# Strain along [0001] under uniaxial stress as a handle on the density of HfTi3N4 (R-3m)

The goal is a density of 7.768 g/cm³, within 0.006 g/cm³, for HfTi3N4 (R-3m). The setting to adjust is the strain along [0001] under uniaxial stress, and each run uses r2SCAN in VASP 6.6.1. For this exercise, the available settings are limited to -1, 0, +1 and +2 %.

At 0 %, the first run gives 7.803 g/cm³. So far the result is too high, and it is known that stretching a crystal usually lowers its density. The search therefore continues with +1 % and obtains 7.766 g/cm³. Since this is within the tolerance, no further runs are needed. In total the search took two runs. If one interpolates between the runs, 7.768 g/cm³ itself falls at about +0.95 %.